This section finds the biaxial strain in its plane at which WMoTe4 (single layer) has a mean nearest-neighbour distance of 2.763 Å, within 0.004 Å. The runs use Stillinger-Weber in LAMMPS 22 Jul 2025. Values can be obtained at -2.4, -1.2, 0, +1.2 and +2.4 %, but not in between.

At 0 %, the first run gives 2.730 Å. So far the value is too low. It is known that stretching a crystal usually moves its atoms apart. The search therefore moves to +1.2 %, which gives 2.748 Å. By a linear estimate from the last two runs, the target lies at about +2.2 %. The next run is at +2.4 %, the closest setting. It gives 2.765 Å. This lies close enough to the target of 2.763 Å. The search stops after three runs.